**The strain along [110] under uniaxial stress at which Co3PdPt2 (P4/mmm) attains a prescribed volume per atom**

At which strain along [110] under uniaxial stress does the volume per atom of Co3PdPt2 (P4/mmm) come to 12.868 Å³, within a tolerance of 0.005 Å³? Calculations with PBEsol, carried out in VASP 6.6.1, are used to answer this. Runs were possible at -1.6, -0.8, 0, +0.8 and +1.6 % only, and the discussion below is confined to these settings.

The first calculation, at 0 %, gives 12.837 Å³.

At +0.8 %, the calculation gives 12.867 Å³. This setting was selected because the preceding value was too low and because stretching a crystal usually gives it more volume.

This is sufficiently close to the target value of 12.868 Å³, and the search ends here.